Tuning the band gap of CuSbS2 (Pnma) by biaxial strain in the (001) plane

This search aimed to find the biaxial strain in the (001) plane that brings the band gap of CuSbS2 (Pnma) to 0.792 eV, within 0.009 eV. All runs used PBE in GPAW. Runs were only possible at -0.8, 0, +0.8 and +1.6 %.

Starting at 0 %, we obtained 0.767 eV. The value fell short of the target. To find the direction, we added a run at +1.6 % and obtained 0.609 eV. The value moved away from the target, and the next run was placed on the other side, at -0.8 %. It gave 0.795 eV. With that, the target was met and the search was closed. Interpolated between the runs, exactly 0.792 eV would be reached at about -0.714 %.